## Finding the share of Se replaced by Te at which GeSe (single layer) reaches a target lattice parameter a

For GeSe (single layer), the share of Se replaced by Te giving a lattice parameter a of 4.19 Å within 0.01 Å is located with PBE calculations in GPAW. Runs exist for 0, 25, 50, 75 and 100 % and for no other setting.

The calculation at 0 % comes first and gives 3.98 Å. With the first run at an end of the range and its value too low, the remaining candidates all lie on one side. 50 % comes next and yields 4.13 Å. A straight line through the last two runs reaches the target at about 70 %. The nearest available setting, 75 %, gives 4.19 Å. This meets the target within tolerance, which ends the search.